# Setting the volume per atom of Ga2In4As5P (P3m1) through control of pressure

This section determines the pressure at which the volume per atom of Ga2In4As5P (P3m1) reaches 24.30 Å³, within 0.08 Å³. The answer is obtained from LDA calculations in CP2K 2026.2. The available runs are restricted to the settings 0, 1.5, 3 and 4.5 GPa.

The first run, at 1.5 GPa, gives 24.83 Å³. The last value was too high. Because pressure lowers the volume per atom, the search continued at 3 GPa, where the value is 24.33 Å³. The value is within the tolerance of the target, so the search stops here, after two runs in total.